So here's the problem: for Ge5Sn (Cm), what pressure gives a mean nearest-neighbour distance of 2.4816 Å, to within 0.0010 Å? We'll work it out with GFN1-xTB calculations in tblite. Runs exist for 0, 0.5, 1, 1.5 and 2 GPa. Those are the only settings we can pick from.

The first run, at 1 GPa, gives 2.4924 Å. The value so far is too high. We know that pressure usually brings the atoms closer together, so the next setting should lie on the side that corrects this. That points to 2 GPa, which gives 2.4821 Å. So the result falls within the tolerance, and the search is finished after two runs.